## Pressure required for a given volume per atom in Si2N2O (Cmc2_1)

The search determines the pressure at which the volume per atom of Si2N2O (Cmc2_1) reaches 11.5 Å³ to within 0.1 Å³, using PET-OMat-S calculations in UPET. The computed data cover only the settings 0, 1.5, 3 and 6 GPa.

At 0 GPa the result is 12.2 Å³. The result is too high, and because pressure lowers the volume per atom, the correction points toward 1.5 GPa. The run there gives 12.0 Å³.

By a straight line through the two latest runs, the target lies at about 5.3 GPa, so 6 GPa is next, giving 11.5 Å³. As this lies within the tolerance, no further runs are needed. The search took three runs.